The question addressed by these PBE calculations in VASP is at which biaxial strain in the (001) plane the volume per atom of PbS (rock salt) equals 26.6 Å³, within a tolerance of 0.1 Å³. Only the settings -1, -0.5, 0, +0.5 and +1 % were available for the runs.

We start at 0 %, where the calculation yields 27.1 Å³. At this point the result is too high. It is known that stretching a crystal usually gives it more volume. This points the search toward −1 %, where the value is 26.6 Å³. The value is close enough to the target, and the search ends after two runs.